Our task is to find the share of Sn replaced by Si that brings the lattice parameter a of SnO2 (rutile) to 4.54 Å, within 0.02 Å. Each trial is a calculation with rigid-ion Morse, run in LAMMPS. The available settings are limited to 0, 25, 50, 75 and 100 %. Other settings cannot be computed.

A first calculation at 0 % gives 4.76 Å.

The first setting tried was the outermost one available. The value it produced was too high. Only one direction is left open. The next run uses 50 % and returns 4.55 Å.

This meets the target of 4.54 Å within the tolerance. The search took two runs.